### Finding the right pressure for the minimum direct gap of TiWO5 (Pmn2_1)

We looked for the pressure that brings the minimum direct gap of TiWO5 (Pmn2_1) to 2.156 eV, with a tolerance of 0.020 eV, using r2SCAN in the unnamed code. The runs were limited to 0, 5, 10 and 15 GPa, so no other settings were available to us.

The run at 5 GPa comes out at 1.877 eV. Since this is too low and we do not yet know which way the value changes, we also ran 15 GPa, which gives 1.656 eV. That step made things worse, so we turned around and ran 0 GPa, which gives 2.142 eV. This meets the target of 2.156 eV within the tolerance, which ends the search.